Which share of Sb replaced by As brings InSb (wurtzite) to the wanted volume per atom

The question was at which share of Sb replaced by As the volume per atom of InSb (wurtzite) reaches 28.08 Å³, within 0.30 Å³. I answered it with PBEsol calculations in VASP. For the setting itself, the options are limited to 0, 33.3, 66.7, 83.3 and 100 %.

I started at 66.7 %, which gave 30.24 Å³. Since the value was too high and a single run gives no direction, I tried 100 % next and got 28.25 Å³. This lands close enough to the target of 28.08 Å³, and the search ended after two runs.